# The biaxial strain in the (0001) plane that gives SiSe2 (CdI2 type) a chosen band gap

This entry finds the biaxial strain in the (0001) plane at which the band gap of SiSe2 (CdI2 type) reaches 1.13 eV, within 0.01 eV. Calculations with HSE06+D3 in VASP 6.6.1 supply each value. Only the settings 0, +0.75, +1.5 and +2.25 % are available for this search.

At +1.5 %, the first calculation gives 1.21 eV. The result lies above the target. A second run at +0.75 % shows the direction and gives 1.17 eV. By a linear estimate from the last two runs, the target lies at about 0.00 %. At the nearest setting, 0 %, the result is 1.13 eV. With this result inside the tolerance, the search concludes after three runs.